## Finding the biaxial strain in the (100) plane that gives Zn2GaCuTe4 (I-42m) a chosen volume per atom

The question is which biaxial strain in the (100) plane brings the volume per atom of Zn2GaCuTe4 (I-42m) to 27.53 Å³ within 0.04 Å³. It is answered by runs with r2SCAN in the unnamed plane-wave code. Results can be obtained at -1.6, -0.8, 0, +0.8 and +1.6 % only.

The search starts at +1.6 %. The result is 28.33 Å³. So far the value is too high. It is known that stretching a crystal usually gives it more volume. This points to +0.8 % as the next setting. The result is 28.14 Å³.

By a straight line through the last two results, the target lies at about −1.77 %. The nearest setting available is −1.6 %. There the result is 27.51 Å³. This is within the tolerance. The search ends.